This memo sets out a search for the strain along [110] under uniaxial stress giving Fe2PCl (P4mm) a uniaxial stress of -2.64 GPa within 0.40 GPa, using rev-vdW-DF2 calculations in VASP. Calculations can only be run at the following settings: -2, -1, +1 and +2 %.

We began at -1 %, which gives -1.76 GPa.

The result stands too high, and more stretching needs more tensile stress. On that basis -2 % is chosen next and gives -3.71 GPa. The bracketing settings -2 % and -1 % are neighbours, and neither brings the result within tolerance of the target, which is -2.64 GPa. Of the two, -1 % is closer, at -1.76 GPa. A linear fit between them meets the target at approximately -1.5 %.